Which crystal, of 15 crystals that contain nickel, reaches a volume per atom of 11.3 Å³, within 0.3 Å³? Candidates are calculated singly with LDA in SIESTA 5.4.2.

Each candidate's mean atomic mass, known beforehand, is given below.

| candidate | structure | mean atomic mass (u) |
|---|---|---|
| NiTe2 | CdI2 type | 104.63 |
| NiS | NiAs type | 45.38 |
| CoNiSiGe | Pmm2 | 54.59 |
| HfNiRuSi2 | Cccm | 78.88 |
| Ni3AuSn2 | P6/mmm | 101.74 |
| InNiSn | P3m1 | 97.41 |
| NiRu | R-3m | 79.88 |
| CoNiSi2 | P2_1 | 43.45 |
| Zn4NiCu3 | I4/mmm | 63.86 |
| NiRu | P4/nmm | 79.88 |
| NiSi | P6_3/mmc | 43.39 |
| NiCu | P4/mmm | 61.12 |
| NiRuSiGe | Pm | 65.12 |
| NiPtGe2 | P2_1/m | 99.76 |
| NiSbS | P2_13 | 70.84 |

In earlier results for crystals that contain nickel, mean atomic mass and volume per atom mostly rise together. A candidate with a higher mean atomic mass is therefore expected to have a larger volume per atom. First: NiRu (R-3m). Result: 11.8 Å³. Too high. Next comes HfNiRuSi2, with a lower mean atomic mass of 78.88 u. Result: 13.9 Å³. The result for HfNiRuSi2 moved away from the target, against the rule of thumb. So the mean atomic mass is not all that counts. The search continues. Since the value is too high, Zn4NiCu3 is tried next for its lower mean atomic mass of 63.86 u. It gives 11.5 Å³. This crystal meets the target of 11.3 Å³, and the search ends after three runs.